**Searching among crystals that contain fluorine for a chosen band gap**

Goal: find which of 9 crystals that contain fluorine has a band gap of 9.42 eV, within 0.09 eV. We calculate the band gap one candidate at a time with r2SCAN+D4 in VASP. Before these calculations, another method, r2SCAN, relaxes the crystal structures. Known beforehand for all candidates, the mean atomic mass is:

```json
[
  {"candidate": "Ca3MgF8", "structure": "Pm-3m", "mean atomic mass (u)": 24.7},
  {"candidate": "RbKCa2F6", "structure": "Fm-3m", "mean atomic mass (u)": 31.9},
  {"candidate": "NaBF4", "structure": "Cmcm", "mean atomic mass (u)": 18.3},
  {"candidate": "CaMg3F8", "structure": "Pm-3m", "mean atomic mass (u)": 22.1},
  {"candidate": "MgF2", "structure": "fluorite", "mean atomic mass (u)": 20.8},
  {"candidate": "BeF2", "structure": "P3_121", "mean atomic mass (u)": 15.7},
  {"candidate": "Cs2SeBrF6", "structure": "Fm-3m", "mean atomic mass (u)": 53.9},
  {"candidate": "CaMgF4", "structure": "P4/mmm", "mean atomic mass (u)": 23.4},
  {"candidate": "CaF2", "structure": "fluorite", "mean atomic mass (u)": 26.0}
]
```

For crystals that contain fluorine, earlier results link a higher mean atomic mass to a smaller band gap in most cases. That guides which candidate comes next.

1. We start with Ca3MgF8 and get 7.14 eV.
2. Below target, so a lower mean atomic mass is next: BeF2 (15.7 u) gives 9.43 eV.

That settles it. This crystal is the one sought, found after two runs.